## Finding the biaxial strain in the (001) plane that gives NbAlCuRu (Pmmm) a chosen Fermi velocity

We want the biaxial strain in the (001) plane that brings the Fermi velocity of NbAlCuRu (Pmmm) to 4.777 ×10⁵ m/s, to within 0.020 ×10⁵ m/s. Calculations with PBEsol in CP2K are used to find it. Runs are limited to 0, +0.8, +1.6 and +2.4 %, and no other setting can be chosen.

At 0 %, the first calculation gives 5.134 ×10⁵ m/s. With the first result too high and the first setting already at the edge of the range, there is only one direction left to search. Running +0.8 % next gives 5.013 ×10⁵ m/s. A straight line through the last two runs reaches the target at about +2.36 %. The nearest setting available is +2.4 %, which gives 4.767 ×10⁵ m/s. The result is within the tolerance, which ends the search.